We want the biaxial strain in the (0001) plane at which Sc3In2N5 (R-3m) has an in-plane stress of -7.1 GPa. A tolerance of 1.0 GPa is allowed. The runs use PET-MAD-S 1.6 in UPET. The available settings are -3, -1.5, +1.5 and +3 %. No other values can be run.

We start at +1.5 %. The result is 6.3 GPa. The current result is too high. We know that more stretching needs more tensile stress. So we move to -1.5 %. The result there is -7.3 GPa. Close enough. The search stops after two runs.